This section describes a search for the biaxial strain in the (0001) plane that brings the volume per atom of BiSb3Te4Se2 (R3m) to 30.226 Å³, within a tolerance of 0.080 Å³. All runs used PET-OMat-S+D3(BJ) in UPET. Runs could be performed only at -4.5, -3, -1.5 and 0 %.

Starting at 0 %, we obtain 30.462 Å³.

Our value is too high. We know that stretching a crystal usually gives it more volume, so the next setting to try is -1.5 %, and it yields 30.069 Å³. Settings -1.5 % and 0 % are adjacent, and their results enclose the target of 30.226 Å³. Neither is close enough, however. The best available choice is -1.5 %, which gives 30.069 Å³. Drawing a straight line between the two results, one would expect the target near -0.9 %.